Here the question is which of 8 crystals that contain sulfur reaches a band gap of 1.45 eV within 0.09 eV, answered by calculating one candidate at a time with MS0 in VASP. For every crystal, the structure entering these calculations had first been relaxed with HSE06.

The table that follows gives the mean atomic mass of each candidate, known in advance.

\begin{tabular}{lrr}
\hline
candidate & structure & mean atomic mass (u) \\
\hline
InAg2BS4 & I-4 & 58.70 \\
BeAg2SnS4 & I-4 & 58.96 \\
ZnGaAsS & R3m & 60.52 \\
YS2 & C2/m & 51.01 \\
GeS2 & I-42d & 45.58 \\
Mg2CdSeS2 & Cmc2\_1 & 50.69 \\
Ga4CdSb4S & R3m & 91.04 \\
Ag3AsS4 & Pmn2\_1 & 65.85 \\
\hline
\end{tabular}

Among crystals that contain sulfur, a higher mean atomic mass has mostly gone with a smaller band gap in earlier results, and the choice of candidates follows this trend.

1. For ZnGaAsS, the first candidate, the result is 1.35 eV.
2. Below target. Next is BeAg2SnS4, chosen for its lower mean atomic mass (58.96 u), with the result 1.42 eV.

Hence this crystal is the one being looked for, and no further candidates need to be examined.